# Screening crystals that contain gallium by band gap

Goal: among 12 crystals that contain gallium, one with a band gap of 1.24 eV, within 0.10 eV. Candidates run one by one with optB88-vdW in VASP. The input structures are PBE relaxed structures. Candidates and their known mean atomic mass:

```
candidate    structure  mean atomic mass (u)
Ga5AsP4           Imm2                 54.74
ScAl2GaN4           Pm                 28.08
GaAl3N4             Pm                 25.84
Ga2CdTe4           I-4                108.89
Ga3InSb4         P-43m                101.38
GaCuTe2           R-3m                 97.12
Sc3GaN4             Pm                 32.58
GaInN2          Pmc2_1                 53.14
Al2Ga3InAs6         C2                 68.96
AlGaIn2O4        P-3m1                 48.79
Cr3Ga2W3          Pmm2                105.87
Nb3Cr3Ga2         Pmm2                 71.77
```

The choice is guided by earlier results for crystals that contain gallium: where the mean atomic mass is higher, the band gap is mostly smaller. Run 1 is Cr3Ga2W3, with band gap at 0.00 eV. The result is too low, so Nb3Cr3Ga2 follows, its mean atomic mass lower at 71.77 u. Result 0.00 eV. That is too low, so the next candidate has a lower mean atomic mass: Sc3GaN4, with 32.58 u. It gives 1.20 eV. Done: Sc3GaN4 gives 1.20 eV, in three runs.